This search covers 9 crystals that contain sodium. The target is an elastic constant C44 of 33.6 GPa, within 1.0 GPa. PBE calculations in GPAW are run for one candidate at a time.

The volume per atom of each candidate is known from earlier calculations. The values are listed below.

```
candidate	structure	volume per atom (Å³)
NaCd3	Fm-3m	23.12
NaCaLaBr6	P312	34.81
Na3PSe4	P-42_1c	25.14
K2NaYF6	Fm-3m	17.48
NaNbO3	P4/mbm	12.15
Na3AsSe4	P-42_1c	25.77
Na3P	P6_3/mmc	23.63
NaCl	rock salt	22.89
NaZnH3	cubic perovskite	9.97
```

The choice of candidates follows a trend seen in earlier results for crystals that contain sodium. In these, a larger volume per atom usually comes with a lower elastic constant C44.

Candidate one is Na3PSe4. Its calculated elastic constant C44 is 5.6 GPa.

The target is higher than this result. A candidate with a smaller volume per atom is therefore chosen. K2NaYF6, at 17.48 Å³, gives 12.8 GPa.

This is too low. A crystal with a smaller volume per atom is next: NaZnH3, with 9.97 Å³. It gives 34.1 GPa.

This is the crystal that was looked for. No further candidates need to be checked.